Among 15 crystals of two elements, a crystal with a bulk modulus of 91.38 GPa, within 4.00 GPa, was sought. Candidates were calculated one after another with r2SCAN+D4 in VASP 6.6.1.

The table below lists the volume per atom of the candidates, as obtained in earlier calculations.

| candidate | structure | volume per atom (Å³) |
|---|---|---|
| MgI2 | R-3m | 34.87 |
| MgCl2 | CdI2 type | 22.17 |
| MgCl2 | R-3m | 22.19 |
| CdTe | zinc blende | 34.81 |
| Al2Au | antifluorite | 17.88 |
| In2Au | antifluorite | 23.41 |
| SeS3 | Im-3m | 18.11 |
| AlP | zinc blende | 20.30 |
| BeTe | zinc blende | 22.42 |
| CdS | rock salt | 20.09 |
| MgO | zinc blende | 11.76 |
| GaSb | zinc blende | 28.48 |
| AlN | zinc blende | 10.33 |
| MgS | zinc blende | 22.36 |
| GaAs | zinc blende | 22.45 |

For crystals of two elements, a larger volume per atom had mostly coincided with a lower bulk modulus in earlier results, so candidates were selected with this in mind.

The first candidate was MgO, whose bulk modulus came out as 130.68 GPa. The value exceeded the target, and Al2Au, whose volume per atom of 17.88 Å³ was larger, was calculated next. It gave 122.70 GPa. The result was too high. A candidate with a larger volume per atom was therefore chosen, MgCl2 (CdI2 type) at 22.17 Å³, and it gave 23.26 GPa. A linear estimate from the last two results put the target near a volume per atom of 19.23 Å³. The closest remaining candidate was CdS (20.09 Å³), which gave 85.79 GPa. Since the result was too low, the next candidate was chosen with a smaller volume per atom. This was SeS3 (18.11 Å³), which gave 90.12 GPa. This crystal met the target within the tolerance, which concluded the search after five runs.